Finding the biaxial strain in the (0001) plane that gives Pb4TeSe2S (R3m) its wanted strain normal to the plane

At which biaxial strain in the (0001) plane does the strain normal to the plane of Pb4TeSe2S (R3m) reach −0.52 %, within 0.10 %? Calculations with PBE in VASP 6.6.1 answer this. The available runs use -1, -0.5, +0.5 and +1 %, and nothing lies in between.

At +1 %, the first calculation yields −1.02 %. The current result is too low. Since a crystal that is stretched in a plane usually gets thinner across it, the next run moves to −0.5 %, which gives 0.50 %. A linear estimate from the last two runs puts the target near +0.51 %. We run the nearest available setting, +0.5 %, and obtain −0.51 %. The result falls within the tolerance, which completes the search.